Finding the biaxial strain in the (001) plane that gives FeSe (Cmme) a target density

This search looks for the biaxial strain in the (001) plane at which FeSe (Cmme) reaches a density of 6.172 g/cm³, within 0.010 g/cm³. I ran the calculations with LDA in CP2K 2026.2. The available settings are limited to -1.2, 0, +1.2 and +2.4 %, and I have no runs at any other value.

The first run, at 0 %, gave 6.344 g/cm³.

At this point the result is too high. I know that stretching a crystal usually lowers its density, so the next setting to try is +2.4 %. It gave 6.174 g/cm³.

The result lies within the tolerance of the target, so no further runs are needed.